### Share of Bi replaced by Sb as a means of setting the density of Bi6Te3Se4S2 (P-1)

We determine the share of Bi replaced by Sb at which the density of Bi6Te3Se4S2 (P-1) reaches 6.09 g/cm³ to within 0.08 g/cm³, using HSE06+D3 calculations performed with VASP 6.6.1. The set of settings at which runs were possible comprises 0, 33.3, 50, 83.3 and 100 % and no others.

An initial calculation at 100 % yields 5.75 g/cm³. A result that is too low at the outermost setting leaves only one direction open. The subsequent run therefore used 50 %, for which the value was 6.61 g/cm³. A straight line through the last two runs reaches the target at approximately 80 %. The nearest available setting, 83.3 %, gives 6.04 g/cm³. This falls within the tolerance, and the search is accordingly concluded.

The table below lists each of the runs discussed, in the order of execution.

```
share replaced (%)  density (g/cm³)
100                            5.75
50                             6.61
83.3                           6.04
```